The question is which of 11 crystals of space group P-6m2 that contain carbon reaches a mean nearest-neighbour distance of 2.284 Å, within 0.020 Å. Each candidate is calculated in turn, with PBE in the unnamed plane-wave code. The table gives the known mean atomic mass of each candidate.

```
candidate   mean atomic mass (u)
Ca3NbAs2C                  53.57
TiNb3C2N2                  47.33
Ca3ZrAs2C                  53.33
TaNb2C3                    67.13
Ca3VAs2C                   47.58
Nb3SiC2N2                  44.85
LaDyRu6BC3                 79.56
Al2CO                      20.49
Nb3CN2                     53.12
Ca3TiBi2C                  85.44
Ge3C                       57.48
```

For crystals of space group P-6m2 that contain carbon, earlier results link mean atomic mass and mean nearest-neighbour distance. A higher mean atomic mass mostly comes with a larger mean nearest-neighbour distance. The choice below follows this.

The search starts with Nb3CN2. Result: 2.233 Å.

The result is too low. Next is a crystal with a higher mean atomic mass: Ge3C, with 57.48 u. It gives 2.132 Å.

Ge3C moved the value away from the target, against the rule of thumb. The mean atomic mass alone does not decide the result. The search continues. To bring the value up, TaNb2C3 with a higher mean atomic mass (67.13 u) is calculated next: 2.273 Å.

This crystal meets the target. The search is complete.